Tuning the Fermi velocity of TiPd (Pmma) through the strain along [100] under uniaxial stress

We want to find the strain along [100] under uniaxial stress at which the Fermi velocity of TiPd (Pmma) reaches 3.117 ×10⁵ m/s, within 0.005 ×10⁵ m/s. To answer this, we run r2SCAN calculations in VASP. The settings open to us are limited to -3.6, -2.4, -1.2 and 0 %, so only these can be considered.

A first run at 0 % gives a value of 3.225 ×10⁵ m/s. Too high at the first, end-of-range setting. That leaves settings on one side only. The next, -1.2 %, gives 3.204 ×10⁵ m/s. The direction was right, but the target is not yet reached. Going on to -3.6 %, we obtain 3.117 ×10⁵ m/s. This is within the tolerance, so the search ends here.

All runs described above are summarised in the next table, in the order in which they were made.

```
strain (%)  mean Fermi velocity (×10⁵ m/s)
0                                    3.225
-1.2                                 3.204
-3.6                                 3.117
```